Let us find the biaxial strain in the (10-10) plane at which Li2Mg3Au (P-3m1) reaches a density of 4.085 g/cm³, to within 0.009 g/cm³. We try settings one at a time, calculating each with SIESTA at the RPBE level. Only the settings -1.5, -0.75, 0, +0.75 and +1.5 % are open to us, so we work with these.

Run one is at 0 % and yields 4.135 g/cm³. The value so far is too high. Since stretching a crystal usually lowers its density, the next setting should be +0.75 %. It gives 4.090 g/cm³. That is close enough to the target of 4.085 g/cm³, and we can stop.